Among 9 crystals of space group P3m1, one with an effective electron mass of 0.970 mₑ, within 0.030 mₑ, is sought. Calculations use rSCAN in Quantum ESPRESSO 7.5, for one candidate at a time. The geometries come from an earlier relaxation with r2SCAN.

The table below gives the minimum direct gap of every candidate. These values come from earlier calculations.

\begin{tabular}{lr}
\hline
candidate & minimum direct gap (eV) \\
\hline
LaScO3 & 4.229 \\
Sc5BN6 & 2.038 \\
MgZnO2 & 2.337 \\
AlBN2 & 4.844 \\
ZrCdN2 & 1.541 \\
Al5BN6 & 4.474 \\
Mg2ZnCdO4 & 1.210 \\
MgZrN2 & 3.405 \\
B2PN & 1.044 \\
\hline
\end{tabular}

The choice follows a trend seen in earlier results for crystals of space group P3m1. Those with a larger minimum direct gap mostly have a larger effective electron mass.

1. We start with MgZrN2. The calculated effective electron mass is 0.830 mₑ.
2. This lies below the target. We therefore try LaScO3, whose minimum direct gap is larger, at 4.229 eV. Its result is 0.987 mₑ.

This is the crystal that was looked for. The search took two runs.